We determine the biaxial strain in the (110) plane at which AlB3N4 (P-4m2) attains a density of 3.533 g/cm³ to within 0.010 g/cm³, using r2SCAN in VASP 6.6.1. Only the settings -3, -1.5, 0, +1.5 and +3 % are admissible for the calculations.

At 0 %, the initial calculation yields 3.461 g/cm³.

The value obtained so far is too low. It is known that stretching a crystal usually lowers its density, so the search moves to −3 % and obtains 3.610 g/cm³.

A linear estimate from the last two points places the target near −1.4 %. We run the closest setting, −1.5 %, and obtain 3.533 g/cm³.

The result is close enough to the target of 3.533 g/cm³, so no further runs are needed.